**SiO2 (P6_222): setting the minimum direct gap by biaxial strain in the (10-10) plane**

For SiO2 (P6_222), the question is which biaxial strain in the (10-10) plane gives a minimum direct gap of 5.397 eV, to within 0.020 eV. It is answered with PBEsol calculations in VASP. The choice of setting is confined to -3, -1.5, 0, +1.5 and +3 %.

Starting at 0 % gives 5.718 eV. As the value is too high and the direction is not yet known, the next run is at −3 %. It yields 5.813 eV.

The last step increased the distance from the target. A run at +1.5 %, on the other side, gives 5.590 eV. The last step went the right way but not far enough, so the next run is at +3 %. It gives 5.410 eV. That is close enough to 5.397 eV, and the search finishes here.

Each run mentioned above appears in the following table, earliest first.

```
strain (%)  minimum direct gap (eV)
0                             5.718
−3                            5.813
1.5                           5.590
3                             5.410
```